We need the pressure that brings the lattice parameter b of Ti2MoN3 (Immm) to 4.237 Å, within 0.003 Å. Runs are made with PBE in VASP. The run grid is fixed at 0, 4, 8 and 12 GPa. Points between these settings cannot be run.

Run 1 at 0 GPa gives 4.274 Å. The last result was too high. The next step follows because pressure usually shortens the lattice parameters. It is 8 GPa, which gives 4.238 Å. The target was 4.237 Å. This result is within the tolerance, so the search stops.